### Finding the biaxial strain in the (010) plane that gives Sn2AsBr (Pmn2_1) a chosen band gap

The goal is to find the biaxial strain in the (010) plane that gives Sn2AsBr (Pmn2_1) a band gap of 0.457 eV, within 0.020 eV. Calculations with LDA in CP2K are used for this. These calculations start from structures that had already been relaxed with rev-vdW-DF2. We were limited to runs at -2, 0, +1 and +2 %.

The first run, at -2 %, gives 0.000 eV. The first result, taken at the outermost setting, was under the target. The search can only move one way from there, so 0 % followed, giving 0.214 eV. A straight line through the last two runs reaches the target at about +2.3 %. The nearest available setting is +2 %. It gives 0.458 eV. The target of 0.457 eV is met within the tolerance. The search took three runs.